## Looking through crystals that contain gallium for a wanted Young's modulus

Aim: among 17 crystals that contain gallium, find one with a Young's modulus of 89 GPa (tolerance 6 GPa). Each candidate is calculated in turn with MACE-MPA-0, using MACE.

Table of formation energies for the candidates, taken from earlier calculations:

| candidate | formation energy (eV/atom) |
|---|---|
| GaAlSb2 (F-43m) | -0.17 |
| GaIn2AsN2 (Imm2) | -0.06 |
| Ga2B2Sb3P (R3m) | 0.13 |
| MgGa2O4 (R3m) | -2.27 |
| NdGaGe (P-6m2) | -0.71 |
| TaNb3Ga4O16 (C2) | -2.46 |
| Zn2GaAgTe4 (I-42m) | -0.40 |
| Sc2AlGa3PN5 (P3) | -0.95 |
| Sc2Zn2AlGaO8 (Pm) | -2.68 |
| GaTlCu2S4 (I-42m) | -0.41 |
| La4AlGa3O12 (R-3) | -2.99 |
| GaIn5SbAs5 (P3m1) | -0.23 |
| AlGaInN3 (Cmc2_1) | -0.63 |
| Al2GaInSb4 (Pm) | -0.14 |
| SrEuGa8 (C2/m) | -0.44 |
| AlGa7Sb2P6 (Pm) | -0.33 |
| AlGa (R-3m) | 0.02 |

For crystals that contain gallium, a higher formation energy has mostly gone with a lower Young's modulus in earlier results. This guides the choice here.

Run 1: TaNb3Ga4O16, with a Young's modulus of 179 GPa.

Going to a higher formation energy because the value is too high: Sc2AlGa3PN5, formation energy -0.95 eV/atom, result 126 GPa.

The last two results, joined by a straight line, meet the target at a formation energy of about 0.10 eV/atom. Of the remaining crystals, Ga2B2Sb3P (0.13 eV/atom) is closest. It gives 80 GPa.

A straight line through the last two results puts the target at a formation energy of about -0.08 eV/atom. Nearest of those left is GaIn2AsN2, at -0.06 eV/atom, and it gives 89 GPa.

This crystal meets the target of 89 GPa. Search ended after four runs.